Setting pressure for a target Fermi velocity in Pd (fcc)

This entry seeks the pressure at which Pd (fcc) has a Fermi velocity of 2.84 ×10⁵ m/s. A deviation of 0.01 ×10⁵ m/s is accepted. The runs use PBE in CP2K. Runs are available only at the following settings: 0, 1.5, 3 and 6 GPa.

Starting at 3 GPa gives a value of 2.87 ×10⁵ m/s. This is too high. One run does not show which way to go. A second run at 1.5 GPa gives 2.84 ×10⁵ m/s. The tolerance is met. The search is complete after two runs.